## Density among crystals that contain zirconium

The question considered here is which of 8 crystals that contain zirconium has a density of 8.6 g/cm³, within 0.3 g/cm³. The density is calculated for one candidate at a time with PBE in CP2K 2026.2.

The following table gives the mean atomic mass of every candidate, which is available beforehand:

```
candidate            mean atomic mass (u)
ZrHfN2 (R-3m)                       74.43
Sr2ZrSi2O8 (P4bm)                   34.66
CaZrAl2O6 (P4/mmm)                  28.13
ZrTaSi2 (Pmm2)                      82.09
ZrHf3C4 (R-3m)                      84.34
Zr2WMoSi4Ge4 (Pmm2)                 72.09
ZrNbSi2 (Pmc2_1)                    60.08
ZrIr3 (Cu3Au type)                 166.97
```

Earlier results for crystals that contain zirconium show that those with a higher mean atomic mass mostly have a higher density. This guides the choice of candidates. ZrIr3 is calculated first and gives 17.7 g/cm³. A lower mean atomic mass is called for, as the last value was too high. For ZrTaSi2, with a mean atomic mass of 82.09 u, the calculation gives 8.0 g/cm³. A straight line through the preceding two results points to a mean atomic mass of about 87.34 u. The candidate nearest this value is ZrHf3C4 (84.34 u), for which 11.1 g/cm³ is obtained. The search ends without a match. From the results so far and the rule that guided the search, the wanted crystal should have a mean atomic mass between 82.09 u and 84.34 u. None of the untried candidates falls in that range. The closest result was that of ZrTaSi2, at 8.0 g/cm³.